Among 15 crystals that contain bromine, a crystal with a volume per atom of 35.691 Å³, within 0.700 Å³, was sought by calculating the volume per atom of one candidate after another with rSCAN in GPAW 26.7.0.

The following table lists the candidates with their previously known mean atomic masses.

| candidate | structure | mean atomic mass (u) |
|---|---|---|
| Na4BrCl3 | Pm-3m | 34.78 |
| Cs2BrF | P4/mbm | 91.18 |
| NaBr | rock salt | 51.45 |
| TlBr | rock salt | 142.14 |
| NaAgBrCl | R3m | 61.55 |
| KBr | rock salt | 59.50 |
| Cs2TeBr6 | Fm-3m | 96.98 |
| Na2TeBr6 | Fm-3m | 72.56 |
| LiBr | rock salt | 43.42 |
| TiSnBr6 | Fm-3m | 80.75 |
| LiBr | wurtzite | 43.42 |
| LiBr | zinc blende | 43.42 |
| RbBr | rock salt | 82.69 |
| NaAgIBr | R3m | 84.42 |
| Na4Br3Cl | Pm-3m | 45.89 |

The choice was guided by earlier results for crystals that contain bromine, in which a higher mean atomic mass usually accompanied a larger volume per atom. For NaAgBrCl, the first crystal calculated, the volume per atom is 23.390 Å³. The result lies below the target, and the search moves to a higher mean atomic mass. For Cs2TeBr6 (96.98 u) the calculation yields 37.429 Å³. According to a linear estimate, the target corresponds to a mean atomic mass of about 92.59 u. The candidate closest to this among those left is Cs2BrF (91.18 u), with a result of 35.597 Å³. This crystal is therefore the one that was sought, and the search ended there.